Dependence of the density of Mn2Zn4FePt (Pmmm) on strain along [100] under uniaxial stress

The strain along [100] under uniaxial stress is sought at which Mn2Zn4FePt (Pmmm) has a density of 9.28 g/cm³, with a tolerance of 0.01 g/cm³. Calculations with PET-OMat-S in UPET decide the question. Calculations are available only at the following settings: -1, 0, +1 and +2 %.

Starting at 0 %, the result is 9.34 g/cm³. The setting +2 % is chosen next, since the value so far is too high and stretching a crystal usually lowers its density. The calculation at +2 % gives 9.28 g/cm³. With this result the target of 9.28 g/cm³ is reached within the tolerance, and the search stops.